Finding the pressure that gives Te2SO9 (Cmmm) a chosen lattice parameter a

I wanted to know at which pressure the lattice parameter a of Te2SO9 (Cmmm) reaches 7.1417 Å, within 0.0200 Å. I answered this with calculations using PBE in the unnamed plane-wave code. My runs can be set up at 0, 4, 8 and 16 GPa and nowhere else.

My first run was at 8 GPa, and the result is 6.9612 Å.

The current value is too low. From physics, pressure usually shortens the lattice parameters. The next setting is therefore 0 GPa, and there the value is 7.1385 Å. With this result the search is finished, after two runs in total.